## A crystal with the target formation energy among crystals of space group Pmmm

Which of 8 crystals of space group Pmmm has a formation energy of -2.7570 eV/atom, within 0.1000 eV/atom? To answer this, I calculated the formation energy of one candidate after another with LDA in CP2K.

The table below gives the known mean atomic mass for every candidate.

| candidate | mean atomic mass (u) |
|---|---|
| AlIn3Sb4 | 107.31 |
| Mg3ZnO4 | 25.29 |
| Ti4CN3 | 30.69 |
| Si3GeO8 | 23.74 |
| Mg3HgF8 | 35.46 |
| Sn4TeSe2S | 99.06 |
| YScInN3 | 48.45 |
| SnPb3TeSe2S | 132.24 |

Earlier results for crystals of space group Pmmm show that those with a higher mean atomic mass mostly have a higher formation energy. I used this to guide the choice of the next candidate.

Starting with AlIn3Sb4, I obtain 0.0985 eV/atom.

The value is above the target. Moving to a lower mean atomic mass, I calculated Si3GeO8, whose mean atomic mass is 23.74 u, and found -2.7677 eV/atom.

The search therefore ends here, with this crystal as the one sought.